We look for a crystal with an elastic constant C13 of 73.5 GPa, allowing 5.0 GPa. There are 13 candidates, all crystals that contain sodium. The calculations use MACE-MPA-0 in MACE, one candidate at a time.

Earlier calculations give the formation energy of each candidate. The table lists them.

```
candidate,structure,formation energy (eV/atom)
NaLaTi2O6,P4/mmm,-3.194
NaCdAgSiS4,I-4,-0.673
NaLiGeTeO6,R3,-1.723
CsNaI2,P-3m1,-1.498
NaLaRu2O6,P4/mmm,-1.795
Na6IClO2,P4/mmm,-1.461
NaEuGa6,P4/mmm,-0.204
Na2TaNbO6,P4/m,-2.690
NaLiS2,P3m1,-0.860
NaAuCl2,P3m1,-0.920
NaLu2AgO4,I-4m2,-2.683
NaTaNbAgO6,R3,-2.367
Na2TaNbO6,R-3,-2.694
```

Earlier results for crystals that contain sodium help here. In these, the elastic constant C13 is mostly lower when the formation energy is higher. We begin with CsNaI2 and get 6.6 GPa. That is too low. So a crystal with a lower formation energy is next: Na2TaNbO6 (R-3), with -2.694 eV/atom. It gives 81.5 GPa. A straight line through the last two results puts the target at a formation energy of about -2.566 eV/atom. Of those left, NaLu2AgO4 comes nearest, with -2.683 eV/atom. It gives 75.4 GPa. This crystal fits. The search stops here.